For Sr2MgB2O6 (C2/m), we want to find the biaxial strain in the (010) plane at which the volume per atom comes to 11.629 Å³, within 0.030 Å³. We answer this with calculations using MACE-MPA-0 in MACE. Before we look for an answer, keep in mind that calculations can only be run at a fixed set of settings, namely -1.5, -0.75, 0, +0.75 and +1.5 %.

Our first calculation is at 0 %, and the result is 11.780 Å³.

Let us use what we know from physics. The current value is too high, and stretching a crystal usually gives it more volume. That points us toward -1.5 %, and the calculation gives 11.511 Å³.

If we draw a straight line through the last two results, it meets the target at roughly -0.84 %. We take the closest available setting, -0.75 %, and get 11.644 Å³.

This is close enough to the target of 11.629 Å³, so the search ends after three runs.

It helps to see all the runs side by side, so they are summarized below in the order in which they were done.

| strain (%) | volume per atom (Å³) |
|---|---|
| 0 | 11.780 |
| -1.5 | 11.511 |
| -0.75 | 11.644 |